Which of 13 nickel-doped crystals that contain copper has a substitution energy of −0.550 eV, within 0.060 eV? We answer this by calculating the substitution energy with MACE-MPA-0 in MACE, one candidate after the other. The following table gives the change in volume per atom for each candidate, as obtained in earlier calculations.

| candidate | crystal structure | defect | change in volume (%) |
|---|---|---|---|
| Cu2ZnSnS4 | I-4 | Ni-doped, cell of 32 atoms | −1.45 |
| CuSn | NiAs type | Ni-doped, cell of 32 atoms | −0.67 |
| Al5CuWMo | P4/mmm | Ni-doped, cell of 32 atoms | −0.09 |
| Cu4Pd | C2/m | Ni-doped, cell of 30 atoms | −1.22 |
| ZnCu2GeTe4 | I-42m | Ni-doped, cell of 32 atoms | −0.73 |
| CuPtAsS2 | Cmc2_1 | Ni-doped, cell of 30 atoms | −1.22 |
| Al4CuIr | I422 | Ni-doped, cell of 24 atoms | −1.35 |
| Ti2Cu | I4/mmm | Ni-doped, cell of 27 atoms | −0.52 |
| CaCu2SnSe4 | I-4 | Ni-doped, cell of 32 atoms | −0.71 |
| Co2Cu | P-3m1 | Ni-doped, cell of 27 atoms | 0.03 |
| CuAsS | Pnma | Ni-doped, cell of 24 atoms | −1.05 |
| Al4CoCu2Ir | Cmm2 | Ni-doped, cell of 32 atoms | 0.19 |
| Ga2Cu | P4/mmm | Ni-doped, cell of 24 atoms | −0.81 |

Earlier results for nickel-doped crystals that contain copper show that those with a larger change in volume per atom mostly have a lower substitution energy. This guides which candidate to try next.

For the first candidate, Ni-doped CuAsS, the calculation gives 0.126 eV. The target lies below this result, so the search continues with Ni-doped Ti2Cu, which has a larger change in volume per atom of −0.52 %. It yields −0.586 eV. That settles it after two runs: this crystal is the one we were looking for.